Question: at which biaxial strain in the (110) plane does NaBiSeS (I4_1md) reach a density of 5.948 g/cm³, to within 0.006 g/cm³? The answer comes from PBEsol calculations run in VASP. Runs exist for -1.5, -1, -0.5 and 0 % and for no other settings.

We start at 0 %, which gives 5.837 g/cm³. The value so far is too low. Since stretching a crystal usually lowers its density, the next setting to try is -1 %, which gives 5.912 g/cm³. From the last two runs, a linear estimate gives roughly -1.48 %. The next run is at -1.5 %, the nearest available, and gives 5.949 g/cm³. It is within the tolerance, so the search is done after three runs.